Runs with PBEsol in GPAW determine at which pressure the volume per atom of AlInCdTe4 (I-4) comes to 30.8 Å³, within 0.1 Å³. Runs can be made at 0, 1, 2 and 3 GPa and at no other settings.

We start at 0 GPa and obtain 32.7 Å³.

As the value is too high and pressure lowers the volume per atom, the next run uses 2 GPa. The result is 30.8 Å³. The result meets the target of 30.8 Å³ within tolerance, so the search stops here, after two runs.